Which of 12 crystals that contain titanium has a mean nearest-neighbour distance of 2.48 Å, within 0.03 Å? The mean nearest-neighbour distance is calculated with PBEsol in the unnamed code, one candidate at a time. For every candidate the mean atomic mass is known in advance:

| candidate | structure | mean atomic mass (u) |
|---|---|---|
| ZrTiVC2 | R3m | 43 |
| TiAlCu | half-Heusler | 46 |
| Ti2RuC2N | P-3m1 | 39 |
| Zr2TiGeO8 | Cmm2 | 36 |
| Ti6AlSiC4 | P-6m2 | 33 |
| TiTaSiC3 | Imm2 | 49 |
| TiVO4 | Pnc2 | 27 |
| TiGeO3 | cubic perovskite | 34 |
| Ti3Mo2 | R-3m | 67 |
| TiTaVC3 | I4mm | 53 |
| HfTiC2 | R-3m | 63 |
| ZrTi | P-6m2 | 70 |

Earlier results for crystals that contain titanium show that those with a higher mean atomic mass mostly have a larger mean nearest-neighbour distance. This guides the choice of candidate.

For Ti6AlSiC4, the first candidate, the mean nearest-neighbour distance comes out as 2.20 Å.

Below the target. TiAlCu has a higher mean atomic mass, 46 u, and gives 2.49 Å.

A match. Search finished after two runs.